# Finding a given mean nearest-neighbour distance within crystals of four elements

Among 13 crystals of four elements, one with a mean nearest-neighbour distance of 2.3962 Å, within 0.0200 Å, is sought. Each candidate gets a separate SevenNet-l3i5 calculation in SevenNet. The mean atomic mass is already known for every candidate:

```
candidate    structure  mean atomic mass (u)
LaY2H6F3          R-3m                  31.6
HfNbAlC          P-6m2                  77.6
Li2Al3CuO6        C2/m                  21.2
Mg2SiSnO6           Cc                  29.1
Y2CN2O2          P-3m1                  35.7
Zn3CdSO3            Pm                  48.6
NiPt5Si2Ge2         Cm                 123.6
AlInCu2O4        P-31m                  41.6
Nb2CrCN2          Immm                  46.3
KHf2BiO6          Amm2                  70.1
BaCaZr2O6         P4mm                  45.6
GaIn2As2N        I-4m2                  77.2
Mn6CoIrN2        Fm-3m                  60.9
```

In earlier results for crystals of four elements, those with a higher mean atomic mass mostly have a larger mean nearest-neighbour distance. The choice of candidate follows this trend.

1. Candidate one is Y2CN2O2, at 1.8132 Å.
2. Too low, so the search moves to a higher mean atomic mass and takes HfNbAlC (77.6 u), which yields 2.4015 Å.

This crystal is the one sought, and the search ends.